## Finding the pressure that gives Sr2ZrHfO6 (P4/mmm) a desired band gap

The aim here is to find the pressure at which Sr2ZrHfO6 (P4/mmm) has a band gap of 3.489 eV to within 0.009 eV. We address this with revPBE in SIESTA 5.4.2. Structural relaxation was carried out separately, with r2SCAN, ahead of these calculations. Runs are available at 0, 4, 8 and 16 GPa and at no other settings.

Beginning at 0 GPa, we find 3.440 eV.

Because the first run was already at a limit of the range and came out too low, the remaining choices all fall on one side. 4 GPa was next in line and produced 3.491 eV. This meets the target of 3.489 eV within the tolerance, which concludes the search.